**Selection among crystals of three elements of a crystal with a prescribed minimum direct gap**

The following question is considered: which of 9 crystals of three elements has a minimum direct gap of 0.5 eV, within 0.1 eV? The minimum direct gap is obtained with r2SCAN+D3(BJ) in VASP, one candidate after another. The crystal structures had been relaxed beforehand with LDA. The mean atomic mass of each candidate is already known and is listed in the table below.

| candidate | structure | mean atomic mass (u) |
|---|---|---|
| Cd2TeSe | P3m1 | 108 |
| AlIn6Sb7 | I-4m2 | 112 |
| Zn4Te3Se | P-43m | 90 |
| AlIn6N7 | I-4m2 | 58 |
| Mg4Te3Se | P-43m | 70 |
| AlIn6P7 | I-4m2 | 67 |
| Ga3AlN4 | Cm | 37 |
| MgSnO3 | R-3 | 38 |
| AlIn6As7 | I-4m2 | 89 |

The choice is guided by a trend seen in earlier results for crystals of three elements: among them, a higher mean atomic mass mostly goes with a smaller minimum direct gap.

As the first candidate, Zn4Te3Se is taken. Its minimum direct gap comes out as 1.7 eV. The value is too high. The next candidate is therefore AlIn6Sb7, whose mean atomic mass is higher, at 112 u, and for which 0.5 eV is obtained. After two runs, AlIn6Sb7 is found to meet the target, with 0.5 eV.